For Si4C (I-4m2), we look for the share of Si replaced by Sb at which the lattice parameter a equals 3.580 Å within a tolerance of 0.009 Å. The answer is found by running r2SCAN calculations in VASP 6.6.1 at several settings. Because runs are possible only at 0, 2.5, 6.25 and 12.5 %, any setting outside this list lies beyond what the data set can address.

The search begins at 6.25 %, where the result is 3.555 Å.

Being too low, this first value calls for a second run to find the direction. At 12.5 % the result is 3.599 Å. No available setting gives a result within the tolerance of the target. The two neighbouring settings 6.25 % and 12.5 % bracket 3.580 Å, and the closer of them, 12.5 %, gives 3.599 Å. A straight line between their results would reach the target at about 9.8 %.